**Target volume per atom for PdReTe4 (P-3m1): a search over pressure**

The aim of this search is to find the pressure at which the volume per atom of PdReTe4 (P-3m1) reaches 23.2 Å³, within 0.1 Å³. Each setting is checked by a calculation with rev-vdW-DF2 in VASP. Calculations are limited to a fixed set of settings, namely 0, 1.5, 3 and 6 GPa.

The first run, at 0 GPa, gives 25.3 Å³. The value obtained so far is too high. Because pressure lowers the volume per atom, the search moves to 1.5 GPa, which gives 24.6 Å³. The last step moved the value in the right direction but not far enough, so the next run goes further, to 6 GPa, and gives 23.2 Å³. This meets the target within the allowed tolerance, and the search ends with three runs in total.